There are 10 crystals that contain strontium to choose from. The aim is an elastic constant C12 of 39 GPa, within 3 GPa. Candidates are calculated one after the other with PBE in GPAW. We already have the formation energy of each candidate from earlier calculations. The values are as follows.

```json
[
  {"candidate": "SrReH9 (P6_3/mmc)", "formation energy (eV/atom)": -0.25},
  {"candidate": "NaSrIn3P4 (P-43m)", "formation energy (eV/atom)": -0.32},
  {"candidate": "SrSn2PbO6 (Fm-3m)", "formation energy (eV/atom)": -1.75},
  {"candidate": "Sr7Ca (Fm-3m)", "formation energy (eV/atom)": 0.01},
  {"candidate": "Sr3In (Fm-3m)", "formation energy (eV/atom)": -0.14},
  {"candidate": "Sr2AsH (P4/mmm)", "formation energy (eV/atom)": -0.85},
  {"candidate": "SrHfO3 (cubic perovskite)", "formation energy (eV/atom)": -3.29},
  {"candidate": "SrTi2SnO6 (P4/mmm)", "formation energy (eV/atom)": -2.64},
  {"candidate": "SrMgS2 (R-3m)", "formation energy (eV/atom)": -1.73},
  {"candidate": "SrB6 (Pm-3m)", "formation energy (eV/atom)": -0.45}
]
```

Earlier results for crystals that contain strontium show a pattern. Those with a higher formation energy mostly have a lower elastic constant C12. This guides our choice among them.

The first crystal tried is Sr2AsH. The result is 28 GPa. This is below the target. A lower formation energy should help. SrMgS2 has a formation energy of -1.73 eV/atom, and its result is 41 GPa. This crystal meets the target within the tolerance. No further candidates are needed.